Finding the biaxial strain in the (110) plane that gives ZnGeP2 (I-42d) the wanted mean nearest-neighbour distance

Let's find which biaxial strain in the (110) plane brings the mean nearest-neighbour distance of ZnGeP2 (I-42d) to 2.3315 Å, within 0.0010 Å. The calculations use r2SCAN in VASP. The set of possible runs is limited to -1.5, -1, -0.5 and 0 %.

Our first setting is 0 %, and it gives 2.3389 Å. The value so far is too high. We know that stretching a crystal usually moves its atoms apart, so the next setting should lie on the side that corrects this. That points to -1 %, which gives 2.3230 Å.

If we draw a straight line through the last two runs, it reaches the target at about -0.47 %. The nearest setting we can use is -0.5 %, and that gives 2.3309 Å. This result is within the tolerance, which ends the search.